# Searching crystals that contain bromine for one with a wanted effective hole mass

Here is how I searched the 12 crystals that contain bromine for one with an effective hole mass of 0.4 mₑ, to within 0.1 mₑ. Each effective hole mass was calculated separately with PBE in VASP.

The table below lists the band gap of each candidate, taken from earlier calculations.

| candidate | band gap (eV) |
|---|---|
| K2SnPbBr6 (P4/mmm) | 1.040 |
| Cs3KBr4 (Im-3m) | 3.916 |
| Cu3AgBr4 (P-43m) | 0.413 |
| CsPbBr3 (cubic perovskite) | 1.757 |
| Pb2BrClF2 (P4mm) | 3.025 |
| SrLi4Te2Br2 (P4/mmm) | 2.303 |
| SrLi4Se2Br2 (P4/mmm) | 2.698 |
| SrLi4S2Br2 (P4/mmm) | 2.659 |
| CsPbIBr2 (P4/mmm) | 1.556 |
| Ca2Br2O (Cmmm) | 3.309 |
| TlBr (zinc blende) | 2.952 |
| Cs2CdPbBr2Cl4 (P4/mmm) | 1.869 |

For crystals that contain bromine, earlier results show the band gap and effective hole mass mostly rise together: where the band gap is larger, the effective hole mass is mostly larger as well. That guided the choice.

1. The first candidate was K2SnPbBr6, with an effective hole mass of 0.1 mₑ.
2. To bring the value up, the next candidate needed a larger band gap, so I took CsPbIBr2 (1.556 eV), which gave 0.2 mₑ.
3. On a straight line through the previous two points the target falls at a band gap of about 2.588 eV. Taking the nearest candidate left, SrLi4S2Br2 (2.659 eV), gave 1.0 mₑ.
4. A linear estimate from the last two results gives a band gap of roughly 1.832 eV, so I took Cs2CdPbBr2Cl4, the nearest of those left at 1.869 eV, and got 0.4 mₑ.

That matches 0.4 mₑ, so this crystal is the one the search was after.